The formation energy is to be -1.7966 eV/atom, within 0.0700 eV/atom, for one of 11 crystals that contain ruthenium. Candidates are calculated singly with MACE-MPA-0, using MACE 0.3.16.

We begin with the mean nearest-neighbour distance of each candidate, known from earlier calculations.

```
candidate          mean nearest-neighbour distance (Å)
Rh2Ru5 (C2/m)                                    2.686
TaRuPb2O6 (Pmm2)                                 2.089
PtRu7 (P-6m2)                                    2.651
SrCaRuO4 (I4mm)                                  2.095
NbAl2Ru3 (P4/mmm)                                2.649
AlNi6Ru (P4/mmm)                                 2.522
Ta2RuCN2 (Cm)                                    2.024
RuW3 (Pm-3n)                                     2.544
Al9AgIrRu (P4mm)                                 2.676
TiRuPb2O6 (I4/m)                                 2.130
TiPtRu2Si4 (Pm)                                  2.432
```

Earlier results suggest that, for crystals that contain ruthenium, a larger mean nearest-neighbour distance usually comes with a higher formation energy, so we choose accordingly.

We begin with NbAl2Ru3, which gives -0.6021 eV/atom.

Too high, so SrCaRuO4 is tried next, with its smaller mean nearest-neighbour distance of 2.095 Å. Result: -2.2085 eV/atom.

The value is too low. Moving to a larger mean nearest-neighbour distance, TiRuPb2O6 (2.130 Å) gives -1.7845 eV/atom.

That is close enough to the target, so this crystal is the answer.